Of 12 crystals of space group I4mm, I want the one whose mean nearest-neighbour distance is 2.46 Å, within 0.03 Å. Calculations with MACE-MPA-0 in MACE 0.3.16 are done for one candidate at a time. The candidates and their known mean atomic masses are:

| candidate | mean atomic mass (u) |
|---|---|
| TiCu2AgMo | 75.8 |
| EuGa3Pt | 111.2 |
| Al3FeCo2Ni2 | 46.5 |
| W3MoO12 | 52.5 |
| BaSr2CaSb2O | 87.5 |
| BaSrTi2O6 | 41.7 |
| LaIrSi3 | 83.1 |
| HfWSi | 130.1 |
| ZrTiCu | 67.5 |
| YSc3AlN5 | 32.1 |
| Sr4Bi3Sb4P | 124.6 |
| Ti2CoCu3W2 | 89.1 |

Among crystals of space group I4mm, the mean atomic mass and the mean nearest-neighbour distance have mostly risen together in earlier results: where the mean atomic mass is higher, the mean nearest-neighbour distance is usually larger. The search uses this as a guide.

The calculation for BaSrTi2O6, the first candidate, gives 2.08 Å.

Below target. The next choice is TiCu2AgMo, with a higher mean atomic mass of 75.8 u, giving 2.71 Å.

A linear estimate from the last two results gives a mean atomic mass of about 62.3 u. The closest remaining candidate is ZrTiCu (67.5 u). Its result is 2.74 Å.

The result for ZrTiCu goes against the guide, so mean atomic mass cannot be the only factor. The search continues from here. Since the value is too high, a lower mean atomic mass is needed. Al3FeCo2Ni2 has 46.5 u and gives 2.46 Å.

With this, the crystal that meets the target of 2.46 Å is found, and the search ends.